## Finding the strain along [010] under uniaxial stress that gives In2SbCl (Pmn2_1) a chosen volume per atom

For In2SbCl (Pmn2_1), which strain along [010] under uniaxial stress gives a volume per atom of 28.996 Å³, to within 0.030 Å³? Calculations with PBEsol, run in the unnamed code, will tell us. The set of available settings is limited to -2, -1, 0, +1 and +2 %.

We start at +1 %, which gives 28.859 Å³. The current value is too low, and stretching a crystal usually gives it more volume. This points towards +2 %, where the result is 29.006 Å³. The target of 28.996 Å³ is met within the tolerance, and the search ends here.